Among 9 crystals that contain silver, one with an elastic constant C33 of 55.62 GPa, within 7.00 GPa, was sought. The elastic constant C33 was calculated for one candidate at a time with UPET 0.3.1 at the PET-OMAD-S level.

The table below gives the formation energy of each candidate, as obtained in earlier calculations.

| candidate | structure | formation energy (eV/atom) |
|---|---|---|
| Ag5Pt3 | R-3m | 0.00 |
| GaAg2BS4 | I-4 | −0.41 |
| Rb2AgBiBr6 | P4/mmm | −1.15 |
| AgBS2 | R3m | −0.01 |
| InAg2Au | P-3m1 | 0.02 |
| YAgSb2 | P4/nmm | −0.68 |
| AgPt | P4/mmm | 0.07 |
| SrAl2Ag2 | I4/mmm | −0.25 |
| CaAgGe | P-62m | −0.47 |

The selection is guided by earlier results for crystals that contain silver, in which a higher formation energy mostly went with a higher elastic constant C33.

The first candidate was CaAgGe, for which an elastic constant C33 of 92.95 GPa was obtained. A result above the target was obtained, so YAgSb2 was selected, having a lower formation energy of −0.68 eV/atom. The calculation gave 80.75 GPa. A linear estimate from the last two results placed the target at a formation energy of about −1.11 eV/atom. The nearest candidate left was Rb2AgBiBr6 (−1.15 eV/atom), which gave 29.56 GPa. The search was ended without a match. From the results obtained so far and the rule by which the search was guided, the formation energy of the wanted crystal is expected to lie between −1.15 eV/atom and −0.68 eV/atom, but none of the untried candidates falls in that interval. The closest result was obtained for YAgSb2, with 80.75 GPa.